This workflow looks for the pressure that brings the volume per atom of Sc (hcp) to 23.417 Å³, with a tolerance of 0.100 Å³. The calculations use PBE in ABINIT. Only the settings 0, 1.5, 3 and 6 GPa can be computed.

The search starts at 0 GPa, where the result is 24.700 Å³.

So far the value is too high. It is known that pressure lowers the volume per atom, and this points to 3 GPa as the next setting. The run there returns 23.462 Å³. That is close enough to the target of 23.417 Å³, and the search stops after two runs.